The aim is to find, among 13 crystals that contain scandium, one with a Young's modulus of 302 GPa to within 10 GPa. Candidates are calculated one after another using PET-MAD-S 1.6+D3(BJ) in UPET.

Known from earlier calculations, the volume per atom of the candidates is as follows.

```
candidate   structure  volume per atom (Å³)
Sc2AlN3         P-3m1                 10.13
ScSbTeSe2         R3m                 27.24
YSc2Al2N5        C2/m                 10.71
Sc5In2N7         C2/m                 11.53
ScN          P6_3/mmc                 13.16
Sc3AlIn2N6         Cm                 11.09
YSc2InN4         P2/m                 12.36
Sc4GaN5           R3m                 13.66
ScAg2BiS4        P2/m                 20.54
Y6ScAlN8         C2/m                 13.36
YSc5InN7           Cm                 11.83
Sc2InN3          Immm                 11.63
Y2ScInN4         C2/m                 13.15
```

Guided by earlier results for crystals that contain scandium, in which a larger volume per atom mostly came with a lower Young's modulus, the search picks its candidates accordingly. The first candidate is Y6ScAlN8, with a calculated Young's modulus of 267 GPa. The value is below the target. Moving to a smaller volume per atom, the search turns to YSc5InN7 (11.83 Å³), which gives 340 GPa. A straight line through the last two results places the target at a volume per atom of about 12.63 Å³. Of the remaining candidates, YSc2InN4 comes closest (12.36 Å³), and it gives 305 GPa. That crystal meets the target of 302 GPa, and the search stops here.